At which strain along [110] under uniaxial stress does the phonon-limited hole mobility at 300 K of PbTiO3 (P4mm) reach 64.58 cm²/(V s), within 0.40 cm²/(V s)? Calculations with r2SCAN in VASP answer this. The mobility also draws on other calculations: HSE06 bands from VASP, and GGA electron–phonon couplings from Quantum ESPRESSO. Runs are possible only at -0.75, 0, +0.75 and +1.5 %.

At 0 %, the first calculation gives 61.66 cm²/(V s). The result lies below the target. The direction is not yet known from a single run. A second run at −0.75 % gives 59.40 cm²/(V s). Joined by a straight line, the last two runs reach the target at about +0.97 %. So the next run is at +0.75 %, the nearest setting available. It gives 64.85 cm²/(V s). The result is close enough to the target. No further runs are needed.